**Biaxial strain in the (100) plane that gives ZrHf2TiO8 (I-4) the wanted strain normal to the plane**

Calculations with PBEsol in the unnamed plane-wave code are used to find a suitable biaxial strain in the (100) plane for ZrHf2TiO8 (I-4). The target is a strain normal to the plane of 1.50 %. The tolerance is 0.20 %. The available settings are limited to -2.4, -1.2, +1.2 and +2.4 %.

A first calculation is made at +2.4 %. It returns -1.66 %. The value so far is too low. Since a crystal that is stretched in a plane usually gets thinner across it, the next setting is taken from the side this points to. That setting is +1.2 %. It gives -0.90 %.

A straight line through the last two runs reaches the target at about -2.6 %. The nearest available setting is -2.4 %. The run at -2.4 % gives 1.60 %. The result is close enough to the target. The search finishes after three runs.